### The band gap across crystals that contain oxygen: locating a target value

We search 10 crystals that contain oxygen for one with a band gap of 2.56 eV within 0.10 eV, calculating band gap with PBE+D3(BJ) in Quantum ESPRESSO 7.5 for one candidate at a time. Input structures were relaxed with r2SCAN in a separate step. The candidates and their known mean atomic mass:

| candidate | mean atomic mass (u) |
|---|---|
| MgCuO2 (R3m) | 30.0 |
| ZnIn2SnO6 (P-6m2) | 51.0 |
| BaNaLaTeO6 (F-43m) | 52.3 |
| ZnCO3 (R-3c) | 25.1 |
| Ca2GeO4 (Pbam) | 31.0 |
| Ca2PbO4 (Pbam) | 50.2 |
| SbO2 (C2/c) | 51.3 |
| Na2CO3 (P6_3/mmc) | 17.7 |
| NaHSO4 (P2_1/c) | 17.2 |
| Si2GeSn3O12 (P2) | 37.6 |

Candidates are ordered using a trend found earlier for crystals that contain oxygen, in which a higher mean atomic mass mostly goes with a smaller band gap.

The search starts with Ca2PbO4: 1.61 eV. The value falls short of the target. Si2GeSn3O12, whose mean atomic mass is lower at 37.6 u, is calculated next. It gives 2.59 eV. This crystal is therefore identified as the one sought, and no further candidates are examined.